Our goal was a volume per atom of 14.151 Å³, within 0.040 Å³, for CaO (rock salt). The question was which biaxial strain in the (001) plane gave this, and we found out by calculation with r2SCAN in VASP. We could only run calculations at 0, +1.2, +2.4 and +3.6 %, so we limited the search to these settings.

The first run, at 0 %, gave 13.895 Å³. At this point the value was too low. We knew that stretching a crystal usually gives it more volume, so we chose +2.4 % as the next setting, on the side that this pointed to. It gave 14.405 Å³.

We drew a straight line through the last two results. It crossed the target at about +1.2 %, so we ran the nearest available setting, +1.2 %, and got 14.148 Å³. This was within the tolerance, so the search stopped here.